Among 11 crystals of three elements, the search looks for one whose volume per atom comes to 23.178 Å³, give or take 0.800 Å³, calculating candidates one by one with r2SCAN in VASP. Each candidate comes with a known mean atomic mass, collected in the table below.

```
candidate         structure  mean atomic mass (u)
Mg2ZnO3              P6_3mc                  27.0
Ga5In3C6                 Pm                  54.7
WSnTe4                 P2/m                 135.5
K2GeBr6               Fm-3m                  70.0
PbZrO3     cubic perovskite                  69.3
V2Zn3O8                Cmce                  32.8
InAgSn                  R3m                 113.8
Sc3In2N5               C2/m                  43.5
LaRh3B2              P6/mmm                  78.2
CoHO2                  Cmcm                  23.0
Ge3SnSe4               Pmmm                  81.6
```

For crystals of three elements, previous calculations show that those with a higher mean atomic mass usually also have a larger volume per atom, and the search makes use of this trend. The first candidate is CoHO2, and its volume per atom comes out at 7.518 Å³. The result falls short, which calls for a crystal with a higher mean atomic mass. The choice falls on Ge3SnSe4, at 81.6 u, and the calculation gives 23.457 Å³. That is within the tolerance, so this crystal is the one the search was looking for, found after two runs.